Tuning the density of KNbS3 (R3m) by share of K replaced by Na

Target: a density of 3.170 g/cm³ ± 0.010 g/cm³ for KNbS3 (R3m). Parameter varied: share of K replaced by Na. Method: PET-OMat-S+D3(BJ), UPET. The protocol allows calculations at 0, 33.3, 66.7 and 100 % and at no intermediate or further settings.

At 0 % the first result is 3.233 g/cm³. The first run used an end setting of the range and its result was too high, so only settings on one side remain. The next is 66.7 %, which gives 3.140 g/cm³.

The last two runs, joined by a straight line, place the target at about 45 %. At 33.3 %, the nearest setting available, the result is 3.188 g/cm³. The target of 3.170 g/cm³ falls between the results for 33.3 % and 66.7 %, which are neighbouring settings, and no available setting lies between them. Both results miss the tolerance. The better of the two is 33.3 %, with 3.188 g/cm³, and a straight-line estimate puts the target at about 46 %.

All calculations performed are summarised in the following table, in chronological order.

| share replaced (%) | density (g/cm³) |
|---|---|
| 0 | 3.233 |
| 66.7 | 3.140 |
| 33.3 | 3.188 |